**Determining the biaxial strain in the (010) plane needed for a given density of WMo3Te8 (Pmm2)**

This section shows how the biaxial strain in the (010) plane needed for a density of 7.90 g/cm³ in WMo3Te8 (Pmm2) can be found by calculation. We accept a deviation of 0.02 g/cm³ and use r2SCAN+rVV10 in VASP. In the present case, a calculation can be run at -2, -1, 0, +1 and +2 % only.

To begin with, we try 0 %, and the result is 8.01 g/cm³. The value so far is too high. We know that stretching a crystal usually lowers its density, so the next setting to try is +1 %. It gives 7.89 g/cm³. The result meets the target of 7.90 g/cm³ within the tolerance, and no further runs are needed.